rev-vdW-DF2 calculations in VASP are used to find the strain along [010] under uniaxial stress that gives W2Te3Se (Pm) a mean nearest-neighbour distance of 2.697 Å. A result within 0.001 Å counts as a match. No setting other than -1.5, 0, +1.5 and +3 % is open for a run.

At 0 %, the first result is 2.694 Å. A value that is too low calls for a change of setting. It is known that stretching a crystal usually moves its atoms apart. This points to +3 %. With +3 %, the value is 2.700 Å. By a straight line through the last two results, the target lies at about +1.5 %. +1.5 % is the nearest setting that can be used. It gives 2.697 Å. This is within the tolerance of the target. The search ends.